Search over strain along [010] under uniaxial stress for the uniaxial stress of CoNiSiGe (Pmc2_1)

The question is which strain along [010] under uniaxial stress brings the uniaxial stress of CoNiSiGe (Pmc2_1) to 1.213 GPa, within 0.200 GPa. It is answered with PBEsol in VASP. The data set covers -1.5, -0.75, +0.75 and +1.5 % and no other settings.

Run 1 is at -1.5 %. The result is -2.044 GPa. The value so far is too low. Since more stretching needs more tensile stress, the next run uses +0.75 %. It gives 1.148 GPa. The target is met within the tolerance. The search ends after two runs.